## Searching crystals of space group R3 that contain oxygen for a wanted mean nearest-neighbour distance

We have 11 crystals of space group R3 that contain oxygen. We want one whose mean nearest-neighbour distance is 1.980 Å, give or take 0.010 Å. The mean nearest-neighbour distance comes from PET-OMAD-S calculations in UPET 0.3.1, one crystal after another. For every candidate, we already know the mean atomic mass:

<table>
<tr><th>candidate</th><th>mean atomic mass (u)</th></tr>
<tr><td>Li2TiWO6</td><td>34</td></tr>
<tr><td>AlGaO3</td><td>29</td></tr>
<tr><td>Li2NbVO6</td><td>25</td></tr>
<tr><td>LiTa2HO6</td><td>47</td></tr>
<tr><td>Ti2FeRuO6</td><td>35</td></tr>
<tr><td>Li2ZrMoO6</td><td>30</td></tr>
<tr><td>LiNb2HO6</td><td>29</td></tr>
<tr><td>Na2ZrMoO6</td><td>33</td></tr>
<tr><td>MgHf2CdO6</td><td>59</td></tr>
<tr><td>Cd2GeSnO6</td><td>51</td></tr>
<tr><td>MgZnW2O6</td><td>55</td></tr>
</table>

In crystals of space group R3 that contain oxygen, mean atomic mass and mean nearest-neighbour distance mostly rise together: a higher mean atomic mass goes with a larger mean nearest-neighbour distance. Earlier results show this, and we use it here.

The first candidate is AlGaO3. Its mean nearest-neighbour distance comes out at 1.888 Å. This is too low. So the next crystal should have a higher mean atomic mass. We take Ti2FeRuO6, with mean atomic mass 35 u. It gives 1.937 Å. Too low. We move to a higher mean atomic mass and pick LiTa2HO6, whose mean atomic mass is 47 u. This gives 1.752 Å. LiTa2HO6 breaks the rule of thumb. Its result moved away from the target. Clearly mean atomic mass is not the only factor. We go on. Since the result is too low, we choose a crystal with a higher mean atomic mass. This is MgHf2CdO6, at 59 u. Its result is 2.052 Å. A straight line through the last two results reaches the target at a mean atomic mass near 56 u. The closest candidate still left is MgZnW2O6 (55 u), which gives 1.984 Å. This is the crystal we wanted. It took five runs.